On the choice of biaxial strain in the (001) plane that gives NiPdSi2 (P2_1/m) a desired volume per atom

Calculations with MACE-MPA-0 in MACE are used to determine the biaxial strain in the (001) plane at which NiPdSi2 (P2_1/m) attains a volume per atom of 13.53 Å³, to within 0.02 Å³. At our disposal are runs at the settings -1, 0, +1 and +2 % and at no others, and it is within this set that the answer has to be found.

Starting at 0 %, one obtains 13.39 Å³.

It is known that stretching a crystal usually gives it more volume. With the current value too low, this fixes the side on which the search must continue, and the run with +1 % returned 13.52 Å³. This lies within the tolerance, and the search ends here.